The goal is the pressure at which LaCu2 (P6/mmm) has a maximum zone-centre phonon frequency without LO shift of 219 cm⁻¹, to within 1 cm⁻¹. Runs use PBEsol in the unnamed plane-wave code. Runs are restricted to 0, 2.5, 5, 7.5 and 10 GPa, and no other settings can be requested.

The first run, at 7.5 GPa, gives 214 cm⁻¹.

The result lies below the target. To find the direction, a second run at 10 GPa follows, giving 219 cm⁻¹. The result lies within the tolerance, and the search ends after two runs.